# Selection of a crystal from crystals that contain niobium by its mean nearest-neighbour distance

Among 10 crystals that contain niobium, a crystal with a mean nearest-neighbour distance of 1.926 Å, within 0.030 Å, is sought. Calculations with SevenNet-l3i5 in SevenNet 0.13.0 are carried out for one candidate after another. For all candidates, the mean atomic mass is known beforehand. The values are listed below.

| candidate | mean atomic mass (u) |
|---|---|
| HfNb2N3 (C2/m) | 67.7 |
| K8NbGaO8 (C2/m) | 33.5 |
| Nb6PbSe16 (Amm2) | 88.2 |
| Ba2NbAlO6 (P4/mmm) | 49.1 |
| Zr2NbAlO8 (I-4) | 35.9 |
| TiTaNb2Cu4 (P4mm) | 83.6 |
| Nb3Sn (Cu3Au type) | 99.4 |
| NbV2B6 (R-3m) | 28.8 |
| LaYNb2O8 (P2) | 45.1 |
| HfNb2C3 (C2/m) | 66.7 |

A trend known from earlier results for crystals that contain niobium was used: a higher mean atomic mass mostly goes with a larger mean nearest-neighbour distance.

The first candidate is Ba2NbAlO6, and its mean nearest-neighbour distance comes out as 2.165 Å.

A crystal with a lower mean atomic mass is required, as the last value is too high. NbV2B6, whose mean atomic mass is 28.8 u, yields 1.948 Å.

The target 1.926 Å is thereby met, so this crystal was taken as the one looked for.